The biaxial strain in the (0001) plane at which the band gap of W4Se3S5 (P3m1) reaches 0.865 eV, within 0.004 eV, is determined from calculations with r2SCAN+rVV10 in VASP 6.6.1. Prior to these calculations, all structures had been relaxed with PBE+D3(BJ). The set of settings for which runs are possible is limited to -1.5, -1, -0.5 and 0 %.

The search is started at 0 %, which yields 0.791 eV. With the first run placed at the extreme setting and its value too low, all remaining candidates lay on one side. Of these, -0.5 % was calculated next and yielded 0.850 eV. Although the last step was in the correct direction, it was too small. A run at -1 %, further along, yields 0.865 eV. This is within the tolerance of the target, 0.865 eV, and the search was ended after three runs.